Task: find the strain along [0001] under uniaxial stress that gives Si7GeSnC7 (P3m1) a volume per atom of 11.799 Å³, within 0.007 Å³. The answer comes from LDA calculations done in VASP 6.6.1. Only -1, -0.5, 0, +0.5 and +1 % are possible as settings for the runs.

A first run at 0 % gives 11.853 Å³. The current result is too high, and stretching a crystal usually gives it more volume. The search therefore continues with -1 %, which gives 11.779 Å³.

A straight line through the last two points crosses the target at about -0.73 %. Of the available settings, -0.5 % is nearest. It gives 11.812 Å³. The target of 11.799 Å³ lies between the results for -1 % and -0.5 %, which are neighbouring settings. Neither result is within the tolerance. The closer one is -0.5 %, with 11.812 Å³. A straight line between the two results reaches the target at about -0.70 %.